In search of the right biaxial strain in the (100) plane: the mean nearest-neighbour distance of TiO2 (I4_1/amd)

At which biaxial strain in the (100) plane does the mean nearest-neighbour distance of TiO2 (I4_1/amd) reach 1.918 Å, within 0.001 Å? Calculations with Buckingham in LAMMPS are used to answer this question. Within this study, a crystal can be computed at -1.6, -0.8, 0, +0.8 and +1.6 % only.

An initial run is made at 0 %, and it gives 1.928 Å. It is well established that stretching a crystal usually moves its atoms apart. As the current result was too high, the setting −1.6 % was the sensible next choice, and it returned 1.908 Å. A linear estimate from the two most recent results points to roughly −0.80 %. The closest setting that can be used is −0.8 %, and it yields 1.918 Å. This meets the target within the tolerance, and three runs were needed in all.